This entry records the search for a crystal, among 13 crystals of space group R32, with a lattice parameter a of 4.63 Å, within 0.06 Å. The lattice parameter a is calculated with PET-MAD-S 1.6+D3(BJ) in UPET 0.3.1, one candidate at a time.

The following table lists the candidates together with their mean atomic mass, which is already known.

```
candidate  mean atomic mass (u)
ScInO3                     41.6
CdSnO3                     55.8
GaInS3                     56.1
AlInS3                     47.6
LuYAl2O6                   41.4
AlInO3                     38.0
ScB5N6                     15.3
CaHfS3                     62.9
GaInO3                     46.5
LaYAl2O6                   37.8
BaZr3O6                    50.7
KLiTa2O6                   50.4
CaZrS3                     45.5
```

Previous results for crystals of space group R32 suggest that the lattice parameter a is mostly larger when the mean atomic mass is higher, and the candidates are chosen accordingly.

The first candidate is CdSnO3, whose lattice parameter a comes out as 5.55 Å. With the value too high, AlInO3 is chosen next for its lower mean atomic mass of 38.0 u. The calculation returns 5.17 Å. Too high, so LaYAl2O6 is tried next, with a lower mean atomic mass of 37.8 u. Its result is 5.30 Å. The result for LaYAl2O6 moved away from the target, contrary to the rule of thumb, which shows that the mean atomic mass alone does not decide the outcome. The search continues. With the value too high, ScB5N6 is chosen next for its lower mean atomic mass of 15.3 u. The calculation returns 4.61 Å. This is close enough to the target of 4.63 Å, and the search concludes with this crystal after four runs.